The question here is which of 12 crystals that contain selenium has a volume per atom of 24.470 Å³, within 0.600 Å³. The volume per atom is calculated for one candidate at a time with PBEsol in VASP. Each candidate's mean atomic mass is known in advance, as the following table shows.

```
candidate,mean atomic mass (u)
AlAgSe2 (Amm2),73
Mg4Cd4Te5Se3 (Pm),89
Mn6Zn2SeC (P4/mmm),55
HgPbTeSe (P3m1),154
NbSe (NiAs type),86
Li2In4Bi2SeS3 (C2),89
Cd8Te4Se3S (P3m1),105
Pb4TeSeS2 (Cmmm),137
Ti2NiSe2S2 (Cm),54
Pb3Te2Se (P-3m1),159
Pt2Te3Se (C2/m),142
Be3CdSe3S (R3m),51
```

As earlier results for crystals that contain selenium show, those with a higher mean atomic mass tend to have a larger volume per atom, which serves as a guide in choosing candidates. For HgPbTeSe, the first candidate, the volume per atom comes out as 35.871 Å³. Next comes Mg4Cd4Te5Se3, chosen for its lower mean atomic mass of 89 u because the last result was too high, and it yields 31.168 Å³. The result is too high, so the next candidate should have a lower mean atomic mass: Be3CdSe3S, at 51 u, which gives 18.768 Å³. The last two results, joined by a straight line, point to a mean atomic mass of about 68 u. With 73 u, AlAgSe2 comes closest of the remaining candidates. Its result is 24.596 Å³. This crystal is therefore the one that was sought.